For RbKIBr (P4/mmm), I searched for the biaxial strain in the (110) plane that sets its density to 3.22 g/cm³, within 0.01 g/cm³, using PBEsol in VASP. Only the following settings could be computed: -1.6, -0.8, 0, +0.8 and +1.6 %.

My first run, at 0 %, gives 3.27 g/cm³. So far the value was too high. It is well established that stretching a crystal usually lowers its density, so the next setting to try was +0.8 %, and it gave 3.22 g/cm³. This is within the tolerance, so the search is over.